Calculations with PET-OMat-S in UPET are run on one candidate at a time to find which of 9 crystals that contain indium has a maximum zone-centre phonon frequency without LO shift of 614.78 cm⁻¹, within 20.00 cm⁻¹. The table below gives the mean atomic mass of each candidate, which was already known before the search began.

```
candidate          mean atomic mass (u)
AlIn3Sb3As (Pm)                     101
InCuO2 (R-3m)                        53
In3Cu2Sn (Amm2)                      98
Sc2InN3 (I-4m2)                      41
InB4PN4 (R3m)                        25
AlIn2BAs4 (P3m1)                     71
Ga2InAs2P (I-4m2)                    73
AlGa3In2N6 (Pm)                      46
Mn2InNi4Sb (R-3m)                    73
```

For crystals that contain indium, earlier results show that the mean atomic mass and the maximum zone-centre phonon frequency without LO shift mostly move in opposite directions, with a higher mean atomic mass usually meaning a lower maximum zone-centre phonon frequency without LO shift. This pattern guided which candidates were tried.

The search begins with In3Cu2Sn, and the calculation gives 165.68 cm⁻¹. To bring the value up, the search turns to AlIn2BAs4, which has a lower mean atomic mass of 71 u. Its result is 568.53 cm⁻¹. The value falls short, so InCuO2 is calculated next, as its mean atomic mass of 53 u is lower. This gives 627.18 cm⁻¹. This crystal is therefore the one the search was looking for, found after three runs.